## A crystal with a target work function among films that contain tin

To find which of 15 films that contain tin comes within 0.060 eV of a work function of 4.609 eV, I ran PBEsol in the unnamed code for one candidate at a time.

For each candidate, the mean nearest-neighbour distance is known from previous calculations:

```
candidate          crystal structure                               film  mean nearest-neighbour distance (Å)
Ni3Sn(100)                      Pmmn                              4.2 Å                                2.484
Fe6GeSn(0001)                      –             8 Å, Ge at the surface                                2.482
InCu2Sn2(0001)                     –            13 Å, In at the surface                                2.613
Pt4Si2GeSn(100)                    –             7 Å, Sn at the surface                                2.428
Na2LaSn(100)                       –            10 Å, La at the surface                                3.205
NiAg2Sn(100)                  Pmn2_1                              6.8 Å                                2.712
Ni3Sn2Bi2(110)                  C2/m                             11.6 Å                                2.559
CuAg2Sn(010)                      Pm                              6.9 Å                                2.735
InAuSn(11-20)                   R-3m                              9.3 Å                                2.792
Ge3Sn3Br2(10-10)                   –  11 Å, H-capped, Br at the surface                                2.489
MgAu2Sn2Pb(11-20)                R3m                              6.9 Å                                2.761
Ge3Sn3Cl2(10-10)                   –  11 Å, H-capped, Cl at the surface                                2.411
SnSb(100)                      I-4m2                              5.9 Å                                3.057
Cu3AuSn4(010)                   C2/m                              6.3 Å                                2.588
Fe2SnSb3(010)                      –            13 Å, Sn at the surface                                2.508
```

Among films that contain tin, a larger mean nearest-neighbour distance has mostly gone with a smaller work function in earlier results. That guided the choice here.

I started with Fe2SnSb3(010). Its work function comes out as 4.074 eV. Since the value is too low, the next choice is Ge3Sn3Cl2(10-10), whose mean nearest-neighbour distance is smaller at 2.411 Å. The result is 5.856 eV. A straight line through the last two results puts the target at a mean nearest-neighbour distance of about 2.479 Å. Of those left, Fe6GeSn(0001) comes nearest (2.482 Å), and it gives 4.659 eV. This is the crystal I was looking for, so the search ends here.